**Pressure that gives MgSiO3 (R-3) the wanted elastic constant C13**

At which pressure does the elastic constant C13 of MgSiO3 (R-3) come to 100.5 GPa? The answer is found by calculations with PET-OMAD-S in UPET 0.3.1. A deviation of up to 3.0 GPa is accepted. Only the settings 0, 3, 6, 9 and 12 GPa are available for runs.

Run one uses 0 GPa. It yields 76.8 GPa. The first run used the setting at one end of the range, and its value is too low. Only settings on one side of it remain. The next run uses 3 GPa. It gives 89.7 GPa. A linear estimate from the last two runs puts the target near 5.5 GPa. The closest setting that can be used is 6 GPa. It gives 102.5 GPa. This meets the tolerance. The workflow ends the search.